For AgInTe2 (I-42d), the task is to tune the share of Te replaced by S until the density is 5.0 g/cm³, within 0.1 g/cm³. Each setting is calculated with PBEsol in VASP 6.6.1. The calculations can be done at 0, 25, 50, 75 and 100 % and at no other settings.

A first run at 50 % yields 5.7 g/cm³. Too high, and with one run we do not know in which direction to change the setting. The second run, at 25 %, gives 5.9 g/cm³. That moved away from the target, so we turned around and ran 75 %, which gives 5.4 g/cm³. Since the last step did not go far enough, the next setting is 100 %, further in the same direction, with a result of 5.0 g/cm³. This result is inside the tolerance, so the search is complete.

The table below lists all runs described above, in the order in which they were made.

```
share replaced (%)  density (g/cm³)
50                              5.7
25                              5.9
75                              5.4
100                             5.0
```